The aim is to find, among 9 crystals that contain aluminium, one with a minimum direct gap of 1.96 eV, within 0.10 eV. Candidates are calculated one at a time with r2SCAN in GPAW. The crystal structures had been relaxed with LDA before these calculations. Known values of mean atomic mass for all candidates are as follows.

| candidate | structure | mean atomic mass (u) |
|---|---|---|
| Al2In2As3P | Pm | 67.42 |
| YScAlN3 | P3m1 | 33.81 |
| AlGaO3 | R3c | 28.94 |
| Al4AsP3 | Amm2 | 34.47 |
| Sc2AlN3 | C2/m | 26.49 |
| Al2GaInO6 | R3 | 33.45 |
| NbAlO4 | Cmmm | 30.65 |
| AlGaIn4N6 | P3m1 | 53.34 |
| LuAlGa2S6 | R3 | 53.38 |

The choice is guided by earlier results for crystals that contain aluminium: those with a higher mean atomic mass mostly have a smaller minimum direct gap.

The search begins with Al2GaInO6, which gives 4.06 eV.

Too high. Next comes AlGaIn4N6, whose mean atomic mass is higher at 53.34 u, and it gives 0.70 eV.

Since the result is too low, Al4AsP3 is chosen for its lower mean atomic mass (34.47 u). It gives 1.76 eV.

Too low. Next comes YScAlN3, whose mean atomic mass is lower at 33.81 u, and it gives 1.88 eV.

At 1.88 eV, YScAlN3 meets the target. In total, four runs were made.